## Finding a crystal with a chosen formation energy among crystals of space group P4/mmm

Target: a formation energy of -0.77 eV/atom, within 0.09 eV/atom. Candidates: 9 crystals of space group P4/mmm. I calculate them one by one with r2SCAN, in GPAW 26.7.0.

Known mean atomic mass for all candidates:

| candidate | mean atomic mass (u) |
|---|---|
| HfNbRu2Mo4 | 107.2 |
| NbCo2Pt | 101.5 |
| CsPbIF2 | 101.0 |
| HfTiPb2O6 | 73.7 |
| Ba2SnPbO6 | 69.7 |
| K2AlF5 | 25.0 |
| MnFe2PdPt2 | 110.5 |
| Ti2TaAlRu4 | 88.5 |
| IrRuSi2 | 87.4 |

Among crystals of space group P4/mmm, a higher mean atomic mass has mostly gone with a higher formation energy in earlier results. This guides my choice. I begin with Ba2SnPbO6 and get a formation energy of -2.17 eV/atom. That is below the target. Next is NbCo2Pt, with a higher mean atomic mass of 101.5 u. Result: -0.29 eV/atom. The last two results, joined by a straight line, point to a mean atomic mass of about 93.4 u. I pick Ti2TaAlRu4, at 88.5 u, and get -0.82 eV/atom. That is the crystal sought. I needed three runs to find it.